Screening crystals of space group Pm-3m for a target Young's modulus

The question addressed here is which of 8 crystals of space group Pm-3m has a Young's modulus of 294.62 GPa, within 6.00 GPa. The Young's modulus is calculated with MACE-MPA-0 in MACE 0.3.16, one candidate at a time. The mean nearest-neighbour distance of each candidate is known from earlier calculations and is listed below.

| candidate | mean nearest-neighbour distance (Å) |
|---|---|
| La3MgO | 2.76 |
| Nb4CN3 | 2.23 |
| Sc3InN | 2.42 |
| BaB6 | 1.94 |
| La3InN | 2.77 |
| Li3TlTe3 | 3.03 |
| Y3InN | 2.62 |
| SbO | 2.34 |

The choice is guided by earlier results for crystals of space group Pm-3m, in which those with a larger mean nearest-neighbour distance mostly have a lower Young's modulus.

Starting with Li3TlTe3, the calculation gives a Young's modulus of 28.02 GPa.

This is too low, so a crystal with a smaller mean nearest-neighbour distance is taken next: BaB6, whose mean nearest-neighbour distance is 1.94 Å. It gives 294.84 GPa.

This crystal is the one looked for, and no further candidates need to be examined.